### Searching among crystals of three elements for a chosen minimum direct gap

To find a crystal among 15 crystals of three elements whose minimum direct gap is 1.90 eV, within 0.09 eV, we run PW91 calculations in PySCF 2.15.1 for one candidate at a time. The crystal structures had been relaxed beforehand with PBEsol. The mean atomic mass of each candidate is already known and is listed below.

```
candidate                  mean atomic mass (u)
GaAlSb2 (P-4m2)                           85.06
SrTiO3 (Amm2)                             36.70
In2TeS (Pmn2_1)                           97.32
PbTiO3 (Amm2)                             60.61
Si3SnC4 (P3m1)                            31.38
BaTiO3 (Amm2)                             46.64
PbZrO3 (P4mm)                             69.28
Pb6SeS5 (C2/m)                           123.54
SnPbO3 (P4mm)                             74.78
YGaP2 (P3m1)                              55.14
InAlSb2 (P3m1)                            96.33
HfPbO3 (cubic perovskite)                 86.74
TiSi2C3 (P3m1)                            23.34
TiPtGe (half-Heusler)                    105.19
ScCoTe (half-Heusler)                     77.16
```

The choice is guided by a trend seen in earlier results for crystals of three elements: a higher mean atomic mass mostly comes with a smaller minimum direct gap. Starting with BaTiO3, we obtain 2.51 eV. The result is too high. Following the rule of thumb, we pick PbZrO3, which has a higher mean atomic mass of 69.28 u, and obtain 2.61 eV. Contrary to the rule of thumb, PbZrO3 takes us further from the target. The mean atomic mass alone does not decide the outcome. Being above the target, this points to a higher mean atomic mass, so we try InAlSb2 at 96.33 u. It yields 0.44 eV. Joining the two most recent results by a straight line, the target should lie at a mean atomic mass of roughly 78.13 u. We therefore try ScCoTe (77.16 u) and obtain 1.35 eV. This is too low, so we turn to a crystal with a lower mean atomic mass: SnPbO3, with 74.78 u. It gives 1.94 eV. This is the crystal we wanted, and the search ended after five runs.